Picking out one of the crystals that contain manganese by its maximum atomic spin moment

Goal: find a crystal among 9 crystals that contain manganese with a maximum atomic spin moment of 3.51 μB ± 0.10 μB. Each candidate gets its own PBE+D2 run in Quantum ESPRESSO. Structures: relaxed earlier with PBE, then used as they were.

Here is the density of states near the Fermi level for each candidate, taken from earlier calculations.

| candidate | DOS within 0.2 eV of the Fermi level (states/eV per atom) |
|---|---|
| MnPd2Sb (Heusler) | 0.41 |
| MnCo7 (Cmm2) | 1.11 |
| MnCoNiPd (Pmmm) | 1.04 |
| MnSi (P2_13) | 0.62 |
| Ti2MnFe (P4/mmm) | 0.62 |
| MnNi2Sb (Heusler) | 0.58 |
| CaMnSi (P4/nmm) | 0.72 |
| LiMnC2O6 (R32) | 0.48 |
| MnSi (zinc blende) | 0.62 |

Past results on crystals that contain manganese point one way. A higher density of states near the Fermi level usually comes with a smaller maximum atomic spin moment, and that helps decide what to try.

I started with MnSi (P2_13), which gives a maximum atomic spin moment of 0.99 μB. Too low. Going to a lower density of states near the Fermi level, I picked MnPd2Sb (0.41 states/eV per atom), which gives 4.05 μB. A straight line through the last two results puts the target at a density of states near the Fermi level of about 0.45 states/eV per atom. Among the remaining candidates, LiMnC2O6 comes nearest, at 0.48 states/eV per atom. It gives 3.54 μB. This crystal fits the target of 3.51 μB. The search ends here.